Finding the pressure that gives CsAgO (I4/mmm) a chosen lattice parameter c

We look for the pressure at which the lattice parameter c of CsAgO (I4/mmm) reaches 5.996 Å within 0.010 Å, and answer this with PBEsol calculations in Quantum ESPRESSO. Only the settings 0, 2, 4 and 6 GPa are open to calculation.

Our first run uses 0 GPa and returns 6.120 Å. The value so far is too high. Since pressure usually shortens the lattice parameters, the next run moves to 4 GPa, which gives 5.909 Å. The last two runs, joined by a straight line, point to about 2.4 GPa. At 2 GPa, the nearest available setting, the result is 6.002 Å. This lies within the tolerance of the target, so the search ends.